# Search among crystals that contain gold for a target density

I looked for a crystal among 11 crystals that contain gold with a density of 8.503 g/cm³, within 0.300 g/cm³, calculating the density for one candidate at a time with r2SCAN in VASP. The table below gives the known mean atomic mass for every candidate.

| candidate | structure | mean atomic mass (u) |
|---|---|---|
| InAuSe2 | P3m1 | 117 |
| Ca2Ag3AuSi2S8 | P2 | 57 |
| Sr2Au3PdGe4 | I2_12_12_1 | 116 |
| AuGe4 | Ccce | 97 |
| AgAu2Sn | P4/mmm | 155 |
| In6Au2Sn | P-3m1 | 134 |
| Ni2AuSn3 | P6_3/mmc | 112 |
| AlAu2BSe4 | I-4 | 93 |
| TlAuPd2 | P4/mmm | 154 |
| InAuPd6 | P4/mmm | 119 |
| AuHgPd2 | Heusler | 153 |

In earlier results for crystals that contain gold, the ones whose mean atomic mass is higher mostly have a density that is higher. This trend, which I apply only within crystals that contain gold, guided the choice. Starting with InAuSe2, I obtain 6.792 g/cm³. To raise the result, I turned to In6Au2Sn, which has a higher mean atomic mass of 134 u. Its result is 8.559 g/cm³. The search therefore ends here, with this crystal as the one sought.